We seek the biaxial strain in the (001) plane at which the density of Co2NiPt3 (C2/m) reaches 16.407 g/cm³ within 0.010 g/cm³, using calculations with PBEsol in VASP 6.6.1. Runs exist for -1.5, -1, -0.5 and 0 % and for no other setting.

Starting at 0 %, the result is 16.164 g/cm³.

The current value is too low, and stretching a crystal usually lowers its density. Accordingly, -1 % is tried next and yields 16.326 g/cm³.

A linear estimate from the last two runs puts the target at about -1.50 %. The nearest setting available is -1.5 %, which gives 16.408 g/cm³.

This meets the target within tolerance, which ends the search.